The question is at which biaxial strain in the (100) plane the density of In2TeS (Fmmm) reaches 5.28 g/cm³, within 0.02 g/cm³. Calculations with r2SCAN in VASP 6.6.1 provide the answer. Only the settings -2, -1, 0, +1 and +2 % can be examined, as the runs are restricted to these values.

The first calculation, at 0 %, gives 5.35 g/cm³. It is known that stretching a crystal usually lowers its density. As the result so far was too high, the search continued with +2 %, yielding 5.19 g/cm³. A straight line through the last two results reaches the target at about +0.9 %. The nearest available setting is +1 %, which gives 5.27 g/cm³. That result falls within the tolerance, which brought the search to an end.